Among 9 crystals of space group Imm2, one is sought whose bulk modulus equals 49.1 GPa, to within 0.6 GPa. Candidates are calculated one after another with Stillinger-Weber, using LAMMPS. The table below lists the mean nearest-neighbour distance of every candidate, taken from earlier calculations.

| candidate | mean nearest-neighbour distance (Å) |
|---|---|
| ZnCd4Te3Se2 | 2.67 |
| ZnHg2Te2Se | 2.65 |
| ZnCdHgSe3 | 2.55 |
| Cd3Te2Se | 2.69 |
| Zn3SeS2 | 2.37 |
| Cd3SeS2 | 2.54 |
| Zn4CdTe4S | 2.55 |
| Zn3Hg2Se5 | 2.49 |
| Hg3SeS2 | 2.55 |

Among crystals of space group Imm2, previous calculations indicate that a larger mean nearest-neighbour distance generally accompanies a lower bulk modulus. The search is directed accordingly.

The first calculation concerns ZnCdHgSe3 and yields a bulk modulus of 56.6 GPa. As the result is too high, ZnHg2Te2Se is chosen next, its mean nearest-neighbour distance of 2.65 Å being larger. It produces 48.8 GPa. This crystal thus satisfies the condition of the search, which ends here.